For FeSe (Cmme), we search for the pressure that yields a lattice parameter a of 4.975 Å within 0.004 Å, running LDA calculations in CP2K 2026.2. We restrict the runs to 0, 1, 2 and 4 GPa, and no intermediate settings are computed.

We begin at 0 GPa and obtain 4.998 Å. The search now has a value that is too high. Because pressure usually shortens the lattice parameters, it turns to 2 GPa, and this run produces 4.953 Å. The two most recent runs define a straight line that meets the target at about 1.0 GPa. The run at 1 GPa, the nearest available setting, gives 4.973 Å. This meets the target of 4.975 Å within the tolerance, so no further runs are needed.